At which biaxial strain in the (001) plane does the minimum direct gap of CeO2 (fluorite) come to 2.13 eV, within 0.01 eV? This was determined from r2SCAN calculations in GPAW. Within this study, runs can be made at -1.5, -0.75, 0, +0.75 and +1.5 % and at no other setting.

We started at 0 %, which gives 2.26 eV. This is too high. Since one run does not show which direction to take, a second run was made at +0.75 %, giving 2.20 eV. At +1.5 %, the setting closest to the linear estimate of +1.63 %, the result is 2.13 eV. No further settings were tried, as this value falls within the tolerance. The search thus required three runs.